Calculations with PBE, run in GPAW, were used to find the biaxial strain in the (0001) plane that brings the volume per atom of GaInSbN (R3m) to 22.111 Å³, allowing a deviation of 0.050 Å³. Calculations for this entry are available only at -1, 0, +1 and +2 %.

A first calculation at 0 % returns 22.431 Å³. So far the result is too high. It is known that stretching a crystal usually gives it more volume, so -1 % is the natural next step, and it gives 22.124 Å³. This meets the target of 22.111 Å³ within the tolerance, and the search is complete.